For Hf2V3N5 (R-3m), we searched for the biaxial strain in the (0001) plane that brings the mean nearest-neighbour distance to 2.1423 Å, allowing a deviation of 0.0008 Å, using SevenNet-l3i5 as implemented in SevenNet. Runs are available at -0.8, 0, +0.8 and +1.6 % and at no other settings.

Beginning at 0 %, we find 2.1320 Å.

The value so far is too low. Since stretching a crystal usually moves its atoms apart, the next run moved to +1.6 %, which gave 2.1425 Å. This meets the target of 2.1423 Å within the tolerance, which concludes the search.